## Data on Mg3ZnO4 (Pm-3m): strain along [110] under uniaxial stress and the resulting minimum direct gap

Runs with PBE+U in Quantum ESPRESSO are used to find the strain along [110] under uniaxial stress at which Mg3ZnO4 (Pm-3m) has a minimum direct gap of 3.17 eV, to within 0.01 eV. Calculations are available only at the following settings: -0.5, 0, +0.5 and +1 %.

The first setting tried is 0 %, and the value there is 3.22 eV. Too high so far. To find out which way to move, a second run is made at +1 %, and it yields 3.12 eV. A linear estimate based on the last two runs gives about +0.50 %. Taking the nearest available setting, +0.5 %, the result is 3.17 eV. That is close enough to 3.17 eV, and no further runs are made. In total three runs were needed.